### Crystals of three elements with a given mean nearest-neighbour distance

Among 12 crystals of three elements, one with a mean nearest-neighbour distance of 2.64 Å within 0.04 Å is sought. PBEsol calculations in GPAW treat one candidate at a time.

The mean atomic mass is already known for each candidate:

```
candidate  structure  mean atomic mass (u)
LaPt2Si         R-3m                139.29
FeCoPd          I4mm                 73.73
GePbO4          Cmmm                 57.30
Co2NiCu           Cm                 60.03
Ti3GeO8          R3m                 28.69
Ge3SnTe4        C2/m                105.88
Nb5CrGa2       P-4m2                 82.00
Ta2CoCu       P4/mmm                121.09
AlH2F         P4/mmm                 12.00
Al3InP4         Amm2                 39.96
ZrVTe8          P422                116.30
AlB3N4         P-43m                 14.43
```

In earlier results for crystals of three elements, those whose mean atomic mass is higher mostly have a larger mean nearest-neighbour distance. The selection follows this rule, restricted to crystals of three elements. The search begins with Al3InP4, whose mean nearest-neighbour distance comes out at 2.39 Å. Too low: the search moves to a higher mean atomic mass, choosing GePbO4 (57.30 u). The result is 1.95 Å. GePbO4 does not follow the rule of thumb, and the mean atomic mass evidently is not all that matters. The search goes on. The next candidate, Ta2CoCu, has a higher mean atomic mass of 121.09 u and gives 2.66 Å. This crystal is the one sought, and the search ends after three runs.